The question is at which biaxial strain in the (0001) plane the in-plane stress of HfWN2 (P-6m2) reaches −7.60 GPa, within 1.00 GPa. It is answered by PBE calculations in VASP. Runs can be performed at the following settings only: -2.4, -1.2, +1.2 and +2.4 %.

A first run at −2.4 % gives −16.03 GPa. Because more stretching needs more tensile stress, a value that is too low indicates on which side the next setting should lie. The setting +1.2 % was taken and yielded 6.24 GPa.

A straight line through the last two runs reaches the target at about −1.0 %. The nearest available setting, −1.2 %, gives −7.32 GPa. This result is accepted, as it falls within the tolerance of the target. The search required three runs.